### The band gap of crystals that contain gallium and the search for a given value

The question was which of 11 crystals that contain gallium has a band gap of 0.70 eV, within 0.07 eV. The band gap had to be calculated with RPBE in SIESTA for one candidate at a time. The crystal structures had been relaxed beforehand with PBEsol. The table below lists the mean atomic mass of each candidate, which was known beforehand:

| candidate | mean atomic mass (u) |
|---|---|
| Sc3Ta3Ga2N2 (Amm2) | 84.52 |
| AlGaIn4P6 (P3m1) | 61.82 |
| LiGaTe2 (R3m) | 82.97 |
| K2GaAgH6 (Fm-3m) | 26.18 |
| Al5GaP6 (P3m1) | 32.54 |
| AlGa2P3 (I-4m2) | 43.23 |
| AlGa6As4P3 (R3m) | 59.85 |
| GaInN2 (Pmn2_1) | 53.14 |
| Al4Ga4As5P3 (Pm) | 53.40 |
| Ga2CdO4 (spinel) | 45.12 |
| Ga6Sb3As2P (Pm) | 80.37 |

To choose the next candidate, I relied on earlier results for crystals that contain gallium: those with a higher mean atomic mass mostly show a smaller band gap. For Ga6Sb3As2P, the first candidate, the result was 0.00 eV. That is too low, so I took a crystal with a lower mean atomic mass next: AlGaIn4P6, with a mean atomic mass of 61.82 u. It gave 0.73 eV. This is the crystal I was looking for, so the search ends here.